This section looks for a mean nearest-neighbour distance of 2.3722 Å among 10 crystals of space group Pm that contain selenium, with a tolerance of 0.0300 Å. Calculations use rVV10 in the unnamed code and are done one by one. We already have the mean atomic mass for every candidate, as follows.

| candidate | mean atomic mass (u) |
|---|---|
| SnPbTeSe | 133.12 |
| ReMoSeS3 | 76.22 |
| Mn2Ge2TeSe2S | 71.59 |
| Hg6Sn2Te3Se5 | 138.66 |
| Ti4Te3Se4S | 76.85 |
| Ge4TeSeS2 | 70.15 |
| Ge4TeSeO2 | 66.14 |
| Ta2Mo2Te7Se | 127.16 |
| Pb4TeSeS2 | 137.44 |
| SnPb3Te2Se2 | 144.18 |

Among crystals of space group Pm that contain selenium, earlier results link a higher mean atomic mass to a larger mean nearest-neighbour distance in most cases. We use this to choose.

The search begins with Pb4TeSeS2. The calculated mean nearest-neighbour distance is 2.9314 Å.

Too high. Next is Mn2Ge2TeSe2S, whose mean atomic mass is lower at 71.59 u. The result is 2.6380 Å.

The value is above the target, so we pick a lower mean atomic mass. Ge4TeSeO2 has 66.14 u and gives 2.2621 Å.

A straight line through the last two results puts the target at a mean atomic mass of about 67.74 u. Of those left, Ge4TeSeS2 is nearest, with 70.15 u. It gives 2.5316 Å.

The search stopped after four runs. According to the results and the search rule, the wanted mean atomic mass lies between 66.14 u and 70.15 u. No untried candidate has a mean atomic mass in this range. The closest result was 2.2621 Å, for Ge4TeSeO2.